At what pressure does the minimum direct gap of BaO (rock salt) reach 1.989 eV, to within 0.008 eV? We answer this with calculations using PBE+SOC in Elk 10.4.9. We start from structures that had already been relaxed with r2SCAN. We are restricted to the settings 0, 1, 2 and 4 GPa, and no other runs can be performed.

At 0 GPa, the starting point, the result is 2.065 eV.

The value from the first run, made at an extreme setting, is too high. Because no setting lies further out on that side, the search must turn toward the others, and the next run, with 1 GPa, gives 2.025 eV.

From a linear estimate through the last two runs, the target should lie near 1.9 GPa. The closest setting on offer is 2 GPa, which gives 1.986 eV.

This is within the tolerance of the target, so the search ends here.